The question is at which biaxial strain in the (0001) plane the density of NaNbN2 (R-3m) reaches 4.98 g/cm³, within 0.02 g/cm³. Calculations with r2SCAN in VASP 6.6.1 are used to answer it. No settings other than 0, +1, +2 and +3 % could be computed in this series.

The first run, at 0 %, gave 5.03 g/cm³.

Since the value so far is too high and stretching a crystal usually lowers its density, the search continued with +1 %. This run gave 4.95 g/cm³. The target of 4.98 g/cm³ is bracketed by the results for 0 % and +1 %, which are neighbours among the available settings. Both miss the tolerance, so no setting is accepted. The result for +1 % is the closest, at 4.95 g/cm³. By linear interpolation the target would be reached at about +0.6 %.